The task: find the strain along [1-100] under uniaxial stress at which AlP (wurtzite) has a volume per atom of 21.39 Å³, to within 0.02 Å³. We compute with GFN1-xTB in tblite 0.8.0. Only -2, -1, 0, +1 and +2 % are available as settings for the runs.

At -2 %, the first calculation yields 21.30 Å³. We know that stretching a crystal usually gives it more volume. With the current value too low, this points to 0 %, which yields 21.50 Å³. The last two runs, joined by a straight line, reach the target near -1.1 %. The run at -1 %, the nearest setting, returns 21.40 Å³. This matches the target 21.39 Å³ within the tolerance, so no further run is needed. The search uses three runs.